At which pressure does the lattice parameter a of CdHgTeS (R3m) reach 4.2658 Å, within 0.0020 Å? Calculations with PBEsol+D3 in SIESTA answer this. Runs can be made at 0, 0.5, 1 and 1.5 GPa only.

The search starts at 0 GPa. This gives 4.2877 Å. The last result was too high. In general, pressure usually shortens the lattice parameters. This led to 0.5 GPa as the next setting, with a result of 4.2764 Å.

A linear estimate from the last two runs puts the target near 0.97 GPa. The closest setting is 1 GPa, which gives 4.2665 Å. This is within the tolerance, and the search ended.

A full list of the runs follows. The table keeps the order in which they were made.

| pressure (GPa) | a (Å) |
|---|---|
| 0 | 4.2877 |
| 0.5 | 4.2764 |
| 1 | 4.2665 |